### What biaxial strain in the (001) plane brings Cu2ZnSnSe4 (I-4) to the wanted density

We look for the biaxial strain in the (001) plane that brings the density of Cu2ZnSnSe4 (I-4) to 5.79 g/cm³, allowing a deviation of 0.01 g/cm³. Each run uses PBEsol in the unnamed code. Calculations can only be carried out at the following settings: -2, -1, 0, +1 and +2 %.

A first run is made at 0 %, and it gives 5.75 g/cm³. It is known that stretching a crystal usually lowers its density. Since the value so far is too low, this points the search toward -1 %, and that setting gives 5.79 g/cm³. The search is therefore complete after two runs, with the result within the tolerance.